Dependence of the lattice parameter a of NbP (I4_1md) on share of Nb replaced by Ta

The question addressed was at what share of Nb replaced by Ta the lattice parameter a of NbP (I4_1md) would be 3.3040 Å, with a tolerance of 0.0004 Å. It was answered by a series of MACE-MPA-0 calculations in MACE. The calculations were restricted to 0, 25, 50, 75 and 100 %, and no other settings were available.

Starting at 100 %, the calculation gave a value of 3.3050 Å. Because the opening run sat at an extreme of the range and its result exceeded the target, the search continued from the one side left open. Setting 50 % was tried next and yielded 3.3027 Å.

The last two results, joined by a straight line, pointed to roughly 78 %. Since 75 % was the nearest available setting, the run was made there, giving 3.3039 Å. The value was within the tolerance, so the search concluded after three runs.